Setting the mean nearest-neighbour distance of GaInSb2 (P3m1) through the biaxial strain in the (0001) plane

For GaInSb2 (P3m1), we look for the biaxial strain in the (0001) plane giving a mean nearest-neighbour distance of 2.686 Å, accepting results within 0.002 Å. The calculations use rSCAN in VASP 6.6.1. The permitted settings are fixed at -2, -1, +1 and +2 %, and no other values can be requested.

The search begins with a run at +2 %. The result is 2.734 Å.

Because stretching a crystal usually moves its atoms apart and the current value is too high, the workflow selects +1 % as the next setting. It returns 2.721 Å.

Drawing a straight line through the two most recent points suggests about -1.7 %. The closest setting that can be used is -2 %, yielding 2.687 Å.

As this falls within the tolerance, the search is complete after three runs.